### Mg3As2 (Pn-3m): the share of As replaced by Sb that gives the wanted density

For Mg3As2 (Pn-3m), the share of As replaced by Sb giving a density of 3.643 g/cm³ (within 0.020 g/cm³) is determined by a series of SCAN runs in VASP. No settings other than 0, 25, 50, 75 and 100 % were considered in the runs.

The search is started at 75 %, which gives 3.567 g/cm³.

The value is too low. Since one run does not show which way to go, a second run is made at 25 %, giving 3.345 g/cm³.

A linear estimate from the last two runs places the target at about 92 %, so the nearest available setting, 100 %, is used. It gives 3.640 g/cm³.

This result lies within the tolerance, so no further runs are made.